This entry follows a search through 9 crystals that contain arsenic for a band gap of 1.490 eV, within 0.040 eV. Each candidate is calculated in turn with DD-r2SCANH, using VASP. The crystal structures were relaxed with PBEsol before these calculations. For each candidate, the mean atomic mass is already available:

\begin{tabular}{lrr}
\hline
candidate & structure & mean atomic mass (u) \\
\hline
CsMg4As2P & P4/mmm & 51.37 \\
LiMgAs & half-Heusler & 35.39 \\
Al2AsP & Pmn2\_1 & 39.96 \\
Al2BAs3 & Imm2 & 48.26 \\
Li2Mg2BiAs & P-4m2 & 57.73 \\
Ga8AsN7 & P3m1 & 45.67 \\
RbMg4As2P & P4/mmm & 45.44 \\
Li4Mg4Bi3As & P-43m & 68.90 \\
Li4Mg4BiAs3 & P-43m & 46.56 \\
\hline
\end{tabular}

Among crystals that contain arsenic, a higher mean atomic mass has mostly gone with a smaller band gap in earlier results, and the search uses that as a guide.

The search begins with Al2AsP, at 2.536 eV. Too high. We move to a higher mean atomic mass and try Li4Mg4Bi3As (68.90 u), which gives 1.375 eV. The result is below the target, so the next candidate should have a lower mean atomic mass. Li2Mg2BiAs, with 57.73 u, comes out at 1.346 eV. That went the wrong way: Li2Mg2BiAs is further from the target, which shows that the mean atomic mass doesn't decide everything. We carry on. Since that is too low, we pick Al2BAs3, whose mean atomic mass is lower at 48.26 u. Its result is 1.474 eV. This crystal is the one we were after, and the search ends.